Among 9 crystals of space group R-3, the target is a shear modulus of 149.08 GPa to within 2.00 GPa. Calculations use LDA in the unnamed plane-wave code and treat one candidate at a time.

Earlier calculations give the mean nearest-neighbour distance of each candidate, listed below.

| candidate | mean nearest-neighbour distance (Å) |
|---|---|
| TeSO6 | 1.687 |
| ScInO3 | 2.053 |
| MgGeO3 | 1.883 |
| ScGaO3 | 1.947 |
| MgSnO3 | 2.024 |
| YScO3 | 2.083 |
| MgTiO3 | 1.884 |
| ScAlO3 | 1.902 |
| MgSiO3 | 1.800 |

Earlier results show a trend for crystals of space group R-3. Those whose mean nearest-neighbour distance is larger mostly have a lower shear modulus, and this guides the selection.

Candidate 1, ScGaO3, yields 87.16 GPa.

Too low. Next is TeSO6, whose mean nearest-neighbour distance is smaller at 1.687 Å. Result: 149.62 GPa.

This crystal meets the target of 149.08 GPa, and the search stops here.